We want to find, among 11 crystals of space group Cm, one with a transverse speed of sound of 2.194 km/s, give or take 0.090 km/s. I calculate the transverse speed of sound with PET-OMat-S in UPET for one candidate after the other.

For reference, these are the volumes per atom of the candidates, known from earlier calculations:

```
candidate,volume per atom (Å³)
Ga5InSb5As,29.937
GaIn5As6,28.627
Zr2SiC3,12.380
HfCrAs4,17.842
MgZnCd2Te4,34.133
W5Mo3N8,10.242
Al3Ga2In3PN7,13.858
Ga4AsP3,21.574
ScInC3N6,12.038
Sc2Al3InN6,10.340
Mg5HgTe5S,32.653
```

For crystals of space group Cm, earlier results suggest that the volume per atom and the transverse speed of sound mostly move in opposite directions: a larger volume per atom tends to mean a lower transverse speed of sound. I chose the candidates with this in mind.

I started with MgZnCd2Te4, which gave 1.683 km/s. That is too low, so the next candidate has a smaller volume per atom: Ga5InSb5As, with 29.937 Å³. It gave 2.237 km/s. That matches the target of 2.194 km/s within the tolerance, so this is the crystal I was looking for. It took two runs to find it.